Which of 10 crystals that contain caesium has a minimum direct gap of 7.178 eV, within 0.200 eV? Candidates are calculated one by one, using HSE06@PBE in GPAW. Before these calculations, all structures had been relaxed using PBE.

Each candidate's mean atomic mass is known in advance, as shown here.

```
candidate      structure  mean atomic mass (u)
CsLiWO4              I-4                 55.38
CsCdI2Cl            Pmmm                106.91
Cs3Rb2KBr3Cl3       Cmm2                 79.57
CsMgBr3         P6_3/mmc                 79.39
Cs2RbF3           I4/mmm                 68.05
CsRbF2            P4/mmm                 64.09
CsCaBr3         P6_3/mmc                 82.54
Cs2PdAs2            Cmcm                104.42
Cs5LiS6             Amm2                 71.99
CsKBr2              R-3m                 82.95
```

Among crystals that contain caesium, a higher mean atomic mass has generally gone with a smaller minimum direct gap in earlier results, and the search is steered accordingly. Starting with Cs3Rb2KBr3Cl3, the minimum direct gap comes out at 5.425 eV. Next comes CsRbF2, chosen for its lower mean atomic mass of 64.09 u because the last result was too low, and it yields 7.145 eV. That identifies the crystal sought. The search is complete after two runs.